The aim was to find, among 9 crystals of space group R3m, a crystal whose band gap is 4.60 eV to within 0.07 eV. Each candidate was calculated separately using PBEsol0 in VASP. Before these calculations, the structures were relaxed with a different method, PBE.

The candidates and their known mean atomic masses are as follows.

```
candidate    mean atomic mass (u)
CdHgSeS                     106.0
LaCuSbCl                     89.9
LaCuAsCl                     78.2
BaTi2PbO6                    53.6
SrTiO3                       36.7
LaCuPCl                      67.2
KNbO3                        36.0
LaCuNCl                      63.0
KNaLi2I2Cl2                  50.1
```

For crystals of space group R3m, previous results indicate that the mean atomic mass and the band gap tend to move in opposite directions: where the mean atomic mass is higher, the band gap is mostly smaller. This informs the order of candidates.

For the first candidate, KNaLi2I2Cl2, the band gap comes out as 5.00 eV. The value is too high. Moving to a higher mean atomic mass, the next candidate was BaTi2PbO6, with 53.6 u, and it gave 4.57 eV. This is the crystal in question, and the search ends after two runs.